For TaWSe2S2 (P3m1), we look for the biaxial strain in the (0001) plane at which the density comes to 7.74 g/cm³, allowing 0.02 g/cm³ either way. We use rVV10 in the unnamed code for each calculation. The available settings are -1.5, -0.75, 0, +0.75 and +1.5 %, and runs can only be done at these values.

Our first run is at 0 %. It gives 7.84 g/cm³.

The value so far is too high. Since stretching a crystal usually lowers its density, the next run uses +0.75 %, and it gives 7.75 g/cm³. This falls within the tolerance, so the search is finished.